### Choice of the strain along [010] under uniaxial stress for a prescribed band gap of ZnSnO3 (C2/m)

For ZnSnO3 (C2/m), the strain along [010] under uniaxial stress required for a band gap of 0.78 eV within 0.01 eV is located by successive PBEsol runs in VASP. Calculations are available only at the following settings: -2, -1, 0, +1 and +2 %.

The first run, at 0 %, gives 0.74 eV. Since the value is too low and its dependence on the setting is unknown, a second point at +2 % is calculated: 0.70 eV. A straight line through the last two runs reaches the target at about -2.0 %. The nearest available setting, -2 %, gives 0.78 eV. As this is within tolerance of the target value, no further runs are needed.